Here the goal is a maximum zone-centre phonon frequency without LO shift of 574.1 cm⁻¹, to within 30.0 cm⁻¹, among 16 crystals of three elements. I did the calculations one by one with SevenNet-l3i5 in SevenNet 0.13.0. For each candidate, the volume per atom is known from earlier calculations and is shown below.

| candidate | volume per atom (Å³) |
|---|---|
| Lu2C2O7 (C2/m) | 10.541 |
| BiAsSe4 (I4_1/a) | 26.732 |
| Zn2TeSe (P3m1) | 26.704 |
| Fe2Co2Ni (R3m) | 11.201 |
| TaV2C3 (P-6m2) | 11.741 |
| SiSb2O5 (Cmc2_1) | 14.028 |
| ZrMoSi4 (P2) | 15.012 |
| Cr3InN4 (Pm-3m) | 10.163 |
| Ca4ZnO5 (R-3m) | 13.280 |
| GaInS3 (C2/m) | 22.181 |
| FeCo2Ni (I4/mmm) | 10.627 |
| GaCu6Ge (Pmm2) | 12.662 |
| TiMnGa2 (Cmmm) | 14.400 |
| Mn3Fe3Sn2 (P-6m2) | 13.703 |
| Si8Ge3C5 (Pm) | 13.945 |
| Zr6In2Ni (P-62m) | 21.818 |

I chose the next candidate using a trend from earlier results: for crystals of three elements, a larger volume per atom mostly means a lower maximum zone-centre phonon frequency without LO shift.

I started with Ca4ZnO5, which gives 537.3 cm⁻¹. That is too low. The next candidate has a smaller volume per atom. It is GaCu6Ge, at 12.662 Å³, and it gives 230.4 cm⁻¹. That result for GaCu6Ge goes against the trend, so the volume per atom alone doesn't decide it. I continued from this point. To bring the value up, Cr3InN4 is chosen for its smaller volume per atom (10.163 Å³). Result: 588.8 cm⁻¹. This crystal is the one I was searching for.